Matching a set band gap among crystals that contain sodium

Target: a band gap of 4.97 eV, within 0.20 eV, among 11 crystals that contain sodium. Candidates are run one by one with r2SCAN in the unnamed plane-wave code.

Known formation energy of the candidates, from earlier calculations, is listed below.

```
candidate,formation energy (eV/atom)
NaLiSb2Se4 (Pmm2),-0.6927
NaLiH4N2 (Fdd2),-0.4742
RbNaCuBr4 (I-4m2),-1.2188
NaZnGe (P4/nmm),-0.1299
Na6MnCl8 (Fm-3m),-2.0099
NaLiBi2O6 (R32),-1.2430
NaSb (P6_3/mmc),0.2727
Na2Al2SeS3 (C2),-1.3869
Na2SO4 (Fddd),-1.9741
NaCd4As3 (R-3m),-0.3156
Na4LiBr5 (I4/mmm),-1.8714
```

The choice is guided by earlier results for crystals that contain sodium: where the formation energy is higher, the band gap is mostly smaller.

Calculated first, Na2Al2SeS3 has a band gap of 4.02 eV.

That is too low, so a crystal with a lower formation energy is next: Na4LiBr5, at -1.8714 eV/atom. It gives 5.01 eV.

The match to 4.97 eV identifies this crystal as the one sought. Two runs were made in all.